# Which biaxial strain in the (0001) plane gives Sc2InN3 (P-3m1) the electronic permittivity we want?

At which biaxial strain in the (0001) plane does the electronic permittivity of Sc2InN3 (P-3m1) reach 9.714, within 0.010? I answer this with LDA calculations in the unnamed code. I can only run the calculations at 0, +1, +2 and +3 %, so the answer must be picked from these settings.

At 0 %, the first result is 9.502. Too low on the first run, at a setting that cannot be pushed further: so the remaining candidates all lie on one side. The next run uses +2 % and gives 9.614. By a straight line through the two most recent points, the target lies at about +3.8 %. At +3 %, the closest setting I can use, I get 9.712. This is within the tolerance of the target, so I stop here after three runs.

All runs from this section appear in the table below, in the same order as I made them.

```json
[
  {"strain (%)": 0, "electronic relative permittivity": 9.502},
  {"strain (%)": 2, "electronic relative permittivity": 9.614},
  {"strain (%)": 3, "electronic relative permittivity": 9.712}
]
```